Among 8 crystals that contain silver, I looked for an effective electron mass of 0.43 mₑ to within 0.01 mₑ, calculating one candidate at a time with r2SCAN in the unnamed code. For each candidate, the minimum direct gap is known from earlier calculations. Here are the values.

```
candidate           minimum direct gap (eV)
MgAg2SnS4 (I-42m)                       1.0
NaCdAgSiS4 (I-4)                        2.3
AlAgHg2Te4 (I-42m)                      0.5
VAgO3 (Fd-3m)                           1.3
Na3Ag2Cl5 (Immm)                        2.8
AlCd2AgSe4 (I-42m)                      1.3
AgInTe2 (I-42d)                         0.5
KAgSiO3 (C2/c)                          2.1
```

Among crystals that contain silver, earlier results suggest that a larger minimum direct gap mostly goes with a larger effective electron mass. That gave me a way to choose. First up is AlAgHg2Te4, with an effective electron mass of 0.05 mₑ. Falling short of the target, I turned to a crystal with a larger minimum direct gap, KAgSiO3 at 2.1 eV. It gives 0.43 mₑ. That value is what I was looking for, so the search ends with this crystal.